Which of 14 crystals that contain arsenic has a maximum lasting d-shell moment of 0.281 μB, within 0.070 μB? We calculate the maximum lasting d-shell moment for one candidate at a time, with PBEsol+DMFT in w2dynamics 1.1.5 on the bands of Quantum ESPRESSO 7.5. The structures used here come from an earlier relaxation with r2SCAN. The calculations assume a paramagnet at 600 K. For each candidate, earlier calculations provide the maximum instantaneous d-shell moment. The following table collects them.

\begin{tabular}{lrr}
\hline
candidate & structure & max. instantaneous moment of a d shell (μB) \\
\hline
Fe3As & Pm-3n & 2.367 \\
Ni5SiAs & P4/mmm & 0.997 \\
Ta2V2Si4AsP3 & I4mm & 1.787 \\
BaNi2As2 & I4/mmm & 1.006 \\
CuAsN2 & P1 & 0.437 \\
Ni5GeAs & P4/mmm & 0.996 \\
BaRh2As2 & I4/mmm & 1.212 \\
Nb6As5P & P-62m & 1.727 \\
TaNbAs2 & Imm2 & 1.727 \\
Sr2TiTaNi2As4 & C222 & 1.639 \\
ScPdAs & half-Heusler & 0.776 \\
CrWAsO & P4/nmm & 3.626 \\
Sr2NiCuAs2 & P-6m2 & 0.952 \\
CuAsN2 & C2 & 0.261 \\
\hline
\end{tabular}

We choose the next candidate with a rule from earlier results. For crystals that contain arsenic, the maximum lasting d-shell moment is mostly larger when the maximum instantaneous d-shell moment is larger.

The first candidate is Fe3As. Its maximum lasting d-shell moment comes out as 1.842 μB. This is too high. So we pick a crystal with a smaller maximum instantaneous d-shell moment: BaNi2As2, with 1.006 μB. It gives 0.075 μB. A linear estimate through the two most recent results gives a maximum instantaneous d-shell moment of about 1.165 μB. Of the candidates still available, BaRh2As2 lies nearest at 1.212 μB, and its result is 0.081 μB. This is too low. So we pick a crystal with a larger maximum instantaneous d-shell moment: Sr2TiTaNi2As4, with 1.639 μB. It gives 0.275 μB. This crystal meets the target of 0.281 μB. The search ends after four runs.